Among 10 crystals of two elements, a crystal with a density of 9.10 g/cm³, within 0.50 g/cm³, is sought. Each density comes from a PBEsol calculation in VASP, done one candidate after another.

The mean atomic mass of each candidate is already known and is listed below.

```
candidate    structure  mean atomic mass (u)
Co2W          P6_3/mmc                100.57
Al2Fe5            R-3m                 47.60
SrLi2      cubic Laves                 33.83
K2Br3             R-3c                 63.58
NiCu9            P-6m2                 63.06
W2As3             C2/m                118.49
SrB6             Pm-3m                 21.78
TaRu            P4/mmm                141.01
Si3Pb              R3m                 72.86
TiCd2         P6_3/mmc                 90.90
```

Guiding the choice here is a trend from earlier results for crystals of two elements, in which a higher mean atomic mass mostly comes with a higher density.

For the first candidate, Al2Fe5, the result is 6.83 g/cm³. NiCu9 follows, as its mean atomic mass of 63.06 u is higher and the last result was too low. The result is 9.32 g/cm³. This is within the tolerance of the target, so this crystal is the one sought.